Which of 12 crystals that contain sulfur has a mean nearest-neighbour distance of 2.400 Å, within 0.020 Å? The mean nearest-neighbour distance is calculated for one candidate at a time. The calculations use PET-OMAD-S in UPET.

The table below shows the known mean atomic mass of each candidate.

| candidate | structure | mean atomic mass (u) |
|---|---|---|
| Ba2LaNbS6 | C2/m | 69.9 |
| InS | Pnma | 73.4 |
| LiAlS2 | R3m | 24.5 |
| Ag2S | Pn-3m | 82.6 |
| ScTaPb2S6 | C2/m | 83.3 |
| Cu2HgSnTeSeS2 | Cm | 89.6 |
| La2SO6 | C2/c | 45.1 |
| Li6WSiS8 | P-42m | 31.9 |
| Cd3Pb9Te6SeS5 | Cm | 133.6 |
| ZnCd3Se2S2 | Pmm2 | 78.1 |
| Mg3Zn5S8 | Pm | 41.0 |
| ZrHfS4 | R-3m | 66.3 |

Earlier results for crystals that contain sulfur show a trend. Those with a higher mean atomic mass mostly have a larger mean nearest-neighbour distance. This guides the choice. The first candidate is Li6WSiS8. Its mean nearest-neighbour distance comes out at 2.265 Å. The value falls short. So the search moves to a higher mean atomic mass. Next is La2SO6, with 45.1 u. It yields 1.877 Å. La2SO6 shows the limits of the guide. Its result is further from the target. The mean atomic mass does not explain everything. The search goes on. With the result below the target, Cu2HgSnTeSeS2 is chosen for its higher mean atomic mass of 89.6 u. It gives 2.393 Å. The value lies within the tolerance. The crystal we wanted has been found.